## Choosing the biaxial strain in the (001) plane to tune the volume per atom of YNbSiGeS8 (I-4m2)

At which biaxial strain in the (001) plane does the volume per atom of YNbSiGeS8 (I-4m2) reach 20.8 Å³, within 0.1 Å³? Calculations with LDA in VASP 6.6.1 answer this. We can run at -3, -2, -1 and 0 % and at no other setting.

Starting at 0 %, we obtain 21.0 Å³.

So far the result is too high, and stretching a crystal usually gives it more volume. The search therefore moves to −2 %, with 20.4 Å³.

A straight line through the last two runs reaches the target near −0.7 %. The nearest available setting, −1 %, gives 20.7 Å³.

This lies close enough to the target of 20.8 Å³, and the search is complete after three runs.